Selecting one of the crystals of space group C2/c by its mean nearest-neighbour distance

We looked for a crystal with a mean nearest-neighbour distance of 2.48 Å, within 0.03 Å, among 14 crystals of space group C2/c. Each candidate was calculated in turn with PET-OMAD-S in UPET. The mean atomic mass of each candidate was already known and is listed in the following table.

```
candidate  mean atomic mass (u)
SrSe2C2N2                 42.51
ScTaO4                    48.32
TaNbC2                    74.47
Al4CdO7                   27.69
Ga2Ge2O7                  36.06
NaBiO2                    65.99
MgAg2                     80.02
Mg3Al2N4                  20.32
Ta2O5                     63.13
MgSiO3                    20.08
Si2GeO6                   24.98
VAg3O4                    54.82
Ti3CN2                    30.60
SbO2                      51.25
```

Among crystals of space group C2/c, a higher mean atomic mass had mostly gone with a larger mean nearest-neighbour distance in earlier results. The choice of candidates followed this trend.

Starting with SrSe2C2N2, the calculation gave 1.56 Å. The value lay below the target. The next candidate therefore had a higher mean atomic mass: MgAg2, with 80.02 u, which gave 2.84 Å. A linear estimate from the last two results placed the target near a mean atomic mass of 69.47 u. The closest remaining candidate was NaBiO2, with 65.99 u, which gave 2.20 Å. By a linear estimate through the last two results, the target lay at a mean atomic mass of about 72.13 u. Of those not yet calculated, TaNbC2, at 74.47 u, came closest. It gave 2.21 Å. At this stage the search was ended, having found no crystal that met the requirement. The guiding rule, applied to the results so far, called for a mean atomic mass between 74.47 u and 80.02 u. The untried candidates were examined and none lay within those bounds. TaNbC2 had given the nearest result, with 2.21 Å.